The question is at which biaxial strain in the (110) plane the strain normal to the plane of BaTiO3 (cubic perovskite) reaches -1.7 %, within 0.2 %. I answered it with PBEsol calculations in VASP 6.6.1. The choice is limited to -3, -1.5, +1.5 and +3 %, so any answer has to be one of those.

Starting at -3 %, the run gives 1.9 %.
At this point the result is too high. The physics helps here: a crystal that is stretched in a plane usually gets thinner across it. So -1.5 % is the sensible next step, and it returns 0.9 %.
Drawing a straight line through the last two points puts the target near +2.4 %. The closest setting I can use is +3 %, and it gives -1.6 %.
That is within the tolerance, so the search stops here.